**Matching a target mean nearest-neighbour distance in HfMoCN (P3m1) through the biaxial strain in the (0001) plane**

The question is at which biaxial strain in the (0001) plane the mean nearest-neighbour distance of HfMoCN (P3m1) reaches 2.187 Å, within 0.002 Å. I answered it with calculations using PBEsol in VASP 6.6.1. Keep in mind that calculations could only be done for -3, -2, -1 and 0 %.

Starting at 0 %, the result is 2.198 Å. Here the physics helps: stretching a crystal usually moves its atoms apart. With the current value too high, the search moves to −2 %, giving 2.176 Å.

A straight line through the last two runs reaches the target at about −1.0 %. The nearest available setting is −1 %, which gives 2.187 Å. Close enough: the result is within tolerance, and three runs were needed in total.

The full list of runs, kept in the order they were carried out, is below.

| strain (%) | mean nearest-neighbour distance (Å) |
|---|---|
| 0 | 2.198 |
| −2 | 2.176 |
| −1 | 2.187 |